The search covers 15 crystals that contain lanthanum. Target: a band gap of 3.908 eV, tolerance 0.200 eV. Each candidate is calculated separately with r2SCAN in VASP 6.6.1. Known formation energies of the candidates, from earlier calculations, are as follows.

```
candidate    structure  formation energy (eV/atom)
LaYAl2O6        P2_1/c                     -3.4280
LaAuTe2           Pnnm                     -1.1512
LaGaO3            R-3c                     -3.0151
La2TaNbO8           P2                     -3.5237
LaYMgO4           I4mm                     -3.4778
LaYH2O4            P-1                     -2.8544
LaY2AlO6        Cmc2_1                     -3.7609
La3Mg       Cu3Au type                     -0.0447
SrLaAuSi3         Amm2                     -0.7283
LaLuIn2O6        I-42m                     -2.6230
LaNi2Si2        I4/mmm                     -0.7887
La3Mo2N3O4       I-4m2                     -2.2913
LaCrTeO6         P-31m                     -2.1218
LaZn2             Imma                     -0.4045
LaNiBN          P4/nmm                     -1.0747
```

Within crystals that contain lanthanum, earlier results link a higher formation energy to a smaller band gap in most cases. The selection relies on this.

Starting with LaAuTe2, the calculated band gap is 1.707 eV. The last value is too low. Moving to a lower formation energy, the next candidate is La3Mo2N3O4, with -2.2913 eV/atom. It gives 0.000 eV. The value for La3Mo2N3O4 is further from the target than before, which the rule of thumb does not predict. Other factors besides the formation energy apply, and the search proceeds. To raise the value, a crystal with a lower formation energy is taken: LaY2AlO6, at -3.7609 eV/atom. Its result is 5.023 eV. Joining the last two results by a straight line gives a formation energy of roughly -3.4347 eV/atom for the target. The closest candidate left is LaYAl2O6, with -3.4280 eV/atom. It gives 3.998 eV. The target of 3.908 eV is met by this crystal, and the search stops here.